We seek the share of Si replaced by Sn at which HfSi3O8 (C2) attains a lattice parameter a of 8.463 Å, within 0.050 Å, using PBE calculations in VASP. Calculations are, however, available only at 0, 33.3, 66.7 and 100 %, so the answer must be drawn from these settings alone.

Starting at 33.3 %, one obtains 7.732 Å. The result lies below the target, but one run cannot indicate the direction to move. A second run at 0 % gives 7.541 Å. Since the previous step led away from the target, the setting is taken to 100 % on the other side, where the result is 8.455 Å. This agrees with the target of 8.463 Å to within the tolerance, and the search ends after three runs.